The question was at which pressure the lattice parameter c of LaMnSbO (P4/nmm) would be 9.1503 Å, with a tolerance of 0.0400 Å. It was answered by runs with PET-OMat-S in UPET. The runs were restricted to the following settings: 0, 2, 4 and 6 GPa.

The first run, at 4 GPa, gave 9.2703 Å. The value so far was too high. Since pressure usually shortens the lattice parameters, the next run used 6 GPa, which gave 9.0767 Å. The search ended without a matching setting. Between 4 GPa and 6 GPa, which were adjacent, the results bracketed 9.1503 Å without either lying within the tolerance. The nearest value, 9.0767 Å, belonged to 6 GPa. A straight line through both results crossed 9.1503 Å near 5.2 GPa.